Search among 9 films that contain oxygen for an electron affinity of 5.2 eV, tolerance 0.1 eV. Each candidate run separately with PBEsol in GPAW 26.7.0.

Band gap of the candidates, from earlier calculations:

| candidate | crystal structure | film | band gap (eV) |
|---|---|---|---|
| BaTa2O6(100) | Pbam | 12.2 Å | 2.653 |
| CaMgO4(001) | P2_1/c | 7.7 Å | 3.023 |
| InCuO2(11-20) | P6_3/mmc | 5.0 Å | 0.308 |
| ZnCdO2(100) | Pmn2_1 | 10.2 Å | 0.677 |
| Si3SO5(110) | – | 11 Å, S at the surface | 2.997 |
| Zn2CdO3(010) | Imm2 | 5.0 Å | 1.242 |
| CdSnO3(001) | C2/m | 7.0 Å | 1.396 |
| HfSiO4(100) | P-42_1m | 9.0 Å | 4.360 |
| ZrGeO4(100) | I-4m2 | 5.7 Å | 2.653 |

Earlier results on films that contain oxygen: as the band gap rises, the electron affinity mostly falls. A larger band gap usually means a smaller electron affinity. This guides which candidate to try. First calculation, Si3SO5(110): 4.1 eV. This is below the target, so a crystal with a smaller band gap is next: Zn2CdO3(010), with 1.242 eV. It gives 4.9 eV. Linear estimate: band gap near 0.584 eV. Nearest remaining candidate is ZnCdO2(100), at 0.677 eV. Got 5.2 eV. The crystal we looked for is found. The search ends.